**The strain along [0001] under uniaxial stress at which Na3LiS4 (P-6m2) reaches a chosen volume per atom**

For Na3LiS4 (P-6m2), the aim was to find the strain along [0001] under uniaxial stress at which the volume per atom reaches 20.218 Å³, to within 0.020 Å³. The calculations were made with PBEsol in VASP. Please keep in mind that the runs are restricted to -3, -2, -1 and 0 %.

At 0 %, the first calculation gave 20.503 Å³. With the result too high, I relied on the fact that stretching a crystal usually gives it more volume. That points towards −2 %, which gave 20.223 Å³. With this result the target is met within the tolerance, after two runs.